We look for a crystal among 11 crystals of three elements whose effective hole mass is 0.42 mₑ, to within 0.04 mₑ. Each candidate is calculated in turn with vdW-DF3-opt2, using Quantum ESPRESSO 7.5. Previous calculations have established the band gap of each candidate. These values are collected here.

| candidate | structure | band gap (eV) |
|---|---|---|
| MgSc2Se4 | R-3m | 1.450 |
| Si5SnN8 | I-4 | 3.111 |
| Ge3Te2Se | P3m1 | 0.568 |
| Al4PN3 | Pm-3m | 0.595 |
| Zn2BeS3 | Imm2 | 2.787 |
| ScAlO3 | R3c | 4.732 |
| ZnMoO4 | I4_1/a | 1.559 |
| AlGeTe3 | P-31m | 0.838 |
| ZnSn3O4 | Amm2 | 0.848 |
| SiPb2O4 | I4/mmm | 1.481 |
| Ge2As2O | Cmc2_1 | 0.375 |

Since earlier results for crystals of three elements show that a larger band gap mostly goes with a larger effective hole mass, the band gap serves as a guide in this search.

For MgSc2Se4, the first crystal calculated, the result is 1.31 mₑ. To bring the value down, we go to a smaller band gap. The candidate Ge2As2O, at 0.375 eV, gives 0.34 mₑ. A straight line through the last two results places the target at a band gap of about 0.464 eV. The closest remaining candidate is Ge3Te2Se (0.568 eV), which gives 0.20 mₑ. Contrary to the rule of thumb, Ge3Te2Se lies further from the target than before. So the band gap does not decide alone, and we go on. To bring the value up, we go to a larger band gap. The candidate ZnSn3O4, at 0.848 eV, gives 0.81 mₑ. Following a straight line through the last two results, the target should lie near a band gap of 0.669 eV. The closest remaining candidate, Al4PN3 at 0.595 eV, gives 0.43 mₑ. This is the crystal that was looked for, so the search ends here.